Which of these 12 point defects in crystals that contain phosphorus comes to a change in volume per atom of 0.69 % within 0.10 %? Candidates are taken one at a time, with GFN1-xTB calculations in tblite. Values of distance to the site's neighbours already calculated for the candidates:

```json
[
  {"candidate": "Al2AsP", "crystal structure": "R3m", "defect": "Mg-doped, +0.5% biaxial strain in the (0001) plane, cell of 28 atoms", "mean distance to neighbours (Å)": 2.523},
  {"candidate": "Al4Ga2As3P3", "crystal structure": "P3m1", "defect": "Zn-doped, cell of 48 atoms", "mean distance to neighbours (Å)": 2.507},
  {"candidate": "InP", "crystal structure": "zinc blende", "defect": "Te-doped, cell of 32 atoms", "mean distance to neighbours (Å)": 2.650},
  {"candidate": "Ga2AsP", "crystal structure": "R3m", "defect": "14.3% Te", "mean distance to neighbours (Å)": 2.738},
  {"candidate": "Al3Ga4P7", "crystal structure": "R3m", "defect": "25% Si", "mean distance to neighbours (Å)": 2.339},
  {"candidate": "Al4Ga4As5P3", "crystal structure": "Pm", "defect": "S-doped, cell of 32 atoms", "mean distance to neighbours (Å)": 2.462},
  {"candidate": "Al2GaAs2P", "crystal structure": "P3m1", "defect": "S-doped, cell of 24 atoms", "mean distance to neighbours (Å)": 2.392},
  {"candidate": "Al5Ga3AsP7", "crystal structure": "R3m", "defect": "Sn-doped, cell of 48 atoms", "mean distance to neighbours (Å)": 2.625},
  {"candidate": "AlGa2AsP2", "crystal structure": "P3m1", "defect": "Ge-doped, cell of 24 atoms", "mean distance to neighbours (Å)": 2.551},
  {"candidate": "Al3GaAs3P", "crystal structure": "R3m", "defect": "In-doped, cell of 32 atoms", "mean distance to neighbours (Å)": 2.607},
  {"candidate": "Al4GaAs4P", "crystal structure": "R3m", "defect": "Se-doped, cell of 40 atoms", "mean distance to neighbours (Å)": 2.546},
  {"candidate": "In4As3P", "crystal structure": "P-4m2", "defect": "Be-doped, cell of 32 atoms", "mean distance to neighbours (Å)": 2.256}
]
```

As a guide: in earlier results for point defects in crystals that contain phosphorus, a larger distance to the site's neighbours usually came with a larger change in volume per atom.

First up is Be-doped In4As3P, which gives −3.70 %.

Since that is too low, In-doped Al3GaAs3P is run next for its larger distance to the site's neighbours (2.607 Å). It gives 0.56 %.

Linear estimate from the last two results: a distance to the site's neighbours of about 2.618 Å. The closest remaining candidate is Sn-doped Al5Ga3AsP7, at 2.625 Å, which gives 0.76 %.

That is the one. Three runs in all.